### Tuning the maximum zone-centre phonon frequency without LO shift of ZnSiN2 (R3m) by biaxial strain in the (0001) plane

The aim is the biaxial strain in the (0001) plane at which ZnSiN2 (R3m) has a maximum zone-centre phonon frequency without LO shift of 1020.5 cm⁻¹, within 2.0 cm⁻¹. Runs with PET-MAD-S 1.6 in UPET are used to find it. The available settings are limited to -2.4, -1.6, -0.8 and 0 %.

Starting at -2.4 % gives a value of 1044.4 cm⁻¹. The starting setting lay at the limit of the range, and its value exceeded the target. All remaining candidates lay on one side of it. -0.8 % was tried next and gave 1021.4 cm⁻¹. The value is close enough to the target, so no further run is needed. The search took two runs.